The question is which biaxial strain in the (10-10) plane gives Al7InN8 (P3m1) a strain normal to the plane of 0.692 %, to within 0.100 %. I answered it with PBEsol calculations in VASP 6.6.1. Runs are only available at -2, -1, +1 and +2 %.

The first run, at +1 %, gives -0.658 %. The value is too low, and since a crystal that is stretched in a plane usually gets thinner across it, the next run uses -2 %. It gives 1.408 %.

The last two runs, joined by a straight line, put the target near -1.0 %. The closest available, -1 %, gives 0.688 %. That meets the target of 0.692 % within the tolerance, so no further runs are needed.